# Adjustment of pressure toward a set lattice parameter c for ZrAl3 (I4/mmm)

This search sought the pressure giving ZrAl3 (I4/mmm) a lattice parameter c of 17.012 Å, within 0.020 Å. All runs used PET-OMAD-S with UPET. Runs were possible only at 0, 2.5, 5 and 7.5 GPa.

A first calculation at 0 GPa returned 17.167 Å. The last value came out too high. As pressure usually shortens the lattice parameters, the appropriate side was clear, and 5 GPa produced 16.871 Å. A straight line through the last two runs reached the target at about 2.6 GPa. The nearest available setting, 2.5 GPa, gave 17.010 Å. This was close enough to 17.012 Å to end the search. In total it took three runs.